**Pt2Si (I4/mmm): adjusting biaxial strain in the (001) plane to reach a wanted minimum optical phonon frequency**

The aim here is a minimum optical phonon frequency of 146.81 cm⁻¹ for Pt2Si (I4/mmm), accurate to 2.00 cm⁻¹, and the setting to vary is the biaxial strain in the (001) plane. All runs use PBEsol in SIESTA. The calculations are limited to a fixed set of settings, namely -3, -1.5, 0, +1.5 and +3 %, and no values in between are available.

At -1.5 %, the starting point, the result is 123.29 cm⁻¹. We are too low, but one run does not show which direction raises the value. A second run at -3 % gives 109.82 cm⁻¹. A linear estimate from the last two runs puts the target at roughly +1.1 %. The nearest setting is +1.5 %, which gives 145.62 cm⁻¹. The result is close enough to the target of 146.81 cm⁻¹, and no further runs are needed.